**A screen of crystals that contain phosphorus by minimum direct gap**

The question addressed here is which of 13 crystals that contain phosphorus reaches a minimum direct gap of 2.471 eV, allowing a deviation of 0.090 eV. Candidates were calculated singly with G0W0@PBE in VASP. The crystal structures used here had previously been relaxed with PBE.

The following table gives the previously known mean atomic mass for every candidate.

```
candidate           mean atomic mass (u)
Al3GaSb2P2 (P-4m2)                  57.0
Al3AsP2 (I-4m2)                     36.3
GaInP2 (Pmn2_1)                     61.6
Ga4P3N (P-4m2)                      48.2
Li2P3 (C2/m)                        21.4
BP (wurtzite)                       20.9
Li6AsP (P-6m2)                      18.4
GaPO4 (I-4)                         27.4
SnPN3 (Amm2)                        38.3
AlInP2 (R3m)                        50.9
Al3As2P (I-4m2)                     43.6
AlGa3As2P2 (Amm2)                   56.0
AlGa3As2P2 (Pmm2)                   56.0
```

Within crystals that contain phosphorus, the mean atomic mass and the minimum direct gap have mostly moved in opposite directions in earlier results, those with a higher mean atomic mass having a smaller minimum direct gap. The next candidate is chosen accordingly.

The value obtained for Al3AsP2, the starting candidate, is 2.590 eV.

The value lies above the target. SnPN3, whose mean atomic mass is higher at 38.3 u, is therefore calculated next and gives 2.644 eV.

Contrary to the rule of thumb, the result for SnPN3 moved away from the target, so the mean atomic mass is evidently not the only factor. The search continues. The next candidate is Al3As2P, selected for its higher mean atomic mass of 43.6 u, since the previous value was too high. Its result is 2.503 eV.

The result falls within the tolerance, so this crystal is the one that was looked for, and the search ends after three runs.